The task is to find, among 11 sheets that contain platinum, a crystal whose ionisation energy is 5.3 eV, with a tolerance of 0.1 eV. Each candidate is calculated in turn using PBE+D3(BJ) in GPAW. Each candidate's mean nearest-neighbour distance, known from earlier work of this kind, is given in the table that follows.

```
candidate                             form  mean nearest-neighbour distance (Å)
Pt3Se4S2                      single layer                                2.456
PtS2                              4 layers                                2.394
PtSn2Se4S2                    single layer                                2.542
PdPtS4                        single layer                                2.389
PtTe2                 parallel, Te over Te                                2.686
Zr2PtSnS8                     single layer                                2.473
HfPtS4                        single layer                                2.447
PtO2        turned 180°, O over a deeper O                                2.042
PtSe2                 parallel, Se over Se                                2.517
Pt2SnS6                       single layer                                2.416
PtSeS                             3 layers                                2.449
```

The choice is guided by earlier results for sheets that contain platinum, in which those with a larger mean nearest-neighbour distance mostly have a lower ionisation energy.

1. The first candidate is PtTe2, whose ionisation energy comes out as 4.4 eV.
2. Since the value falls short of the target, the next candidate should have a smaller mean nearest-neighbour distance. This is PtSe2, at 2.517 Å, which yields 5.3 eV.

The result fits the target, so this is the crystal in question. In all, two runs were made.